### Tuning the density of BaTi2PbO6 (Amm2) through the biaxial strain in the (001) plane

We now ask at which biaxial strain in the (001) plane the density of BaTi2PbO6 (Amm2) reaches 7.266 g/cm³, to within 0.020 g/cm³, and we answer this with calculations using PET-OMAD-S+D3(BJ) in UPET 0.3.1. The only settings at which we can run the calculation are -1.5, -0.75, 0, +0.75 and +1.5 %.

We begin at −1.5 %, where the calculation yields 7.444 g/cm³. So far the result is too high. Physics tells us that stretching a crystal usually lowers its density, and following that hint we move to −0.75 %, where the value comes out at 7.370 g/cm³.

Fitting a straight line to the last two points, we expect the target at about +0.30 %, so the next run is at 0 %, the nearest available setting. It yields 7.297 g/cm³. We are moving in the right direction but have not gone far enough. Continuing to +0.75 %, we obtain 7.220 g/cm³. The neighbouring settings 0 % and +0.75 % give results on either side of the target of 7.266 g/cm³, yet neither falls within the tolerance. The closer of the two is 0 %, with 7.297 g/cm³, and a straight line between the two results would reach the target at about +0.30 %.

For reference, the runs discussed above are gathered in the following table in the order in which they were made.

| strain (%) | density (g/cm³) |
|---|---|
| −1.5 | 7.444 |
| −0.75 | 7.370 |
| 0 | 7.297 |
| 0.75 | 7.220 |